You want to know which of 10 crystals that contain hafnium comes to an effective hole mass of 3.132 mₑ, give or take 0.100 mₑ. I work through them one at a time with PBEsol+U in SIESTA 5.4.2. These values use structures that I first relax with PBEsol. The minimum direct gap of each candidate is known from earlier calculations and appears in the table below.

| candidate | minimum direct gap (eV) |
|---|---|
| HfTiPb2O6 (I4mm) | 2.6 |
| ZrHf2SiO8 (I-4m2) | 4.1 |
| ZrHfPb2O6 (I4mm) | 2.5 |
| HfTiPb2O6 (Imm2) | 2.7 |
| HfTiPb2O6 (P4/mmm) | 2.1 |
| ZrHfO4 (Pc) | 4.1 |
| Hf2SiSnO8 (I-4m2) | 3.5 |
| Hf2SiGeO8 (I-4m2) | 4.8 |
| HfSnPb2O6 (I4mm) | 2.6 |
| Hf2TiSiO8 (I-4m2) | 4.0 |

Among crystals that contain hafnium, a larger minimum direct gap mostly goes with a larger effective hole mass, according to earlier results. That guides which candidate I try.

I start with Hf2TiSiO8, which gives 4.180 mₑ. Since the result lies above the target, I pick HfTiPb2O6 (Imm2), whose minimum direct gap is smaller at 2.7 eV. It gives 0.495 mₑ. The linear estimate from the last two results points to a minimum direct gap of about 3.6 eV. Hf2SiSnO8 is nearest among those left, with 3.5 eV, and comes out at 3.106 mₑ. It falls within the tolerance, so this crystal is the one, found after three runs.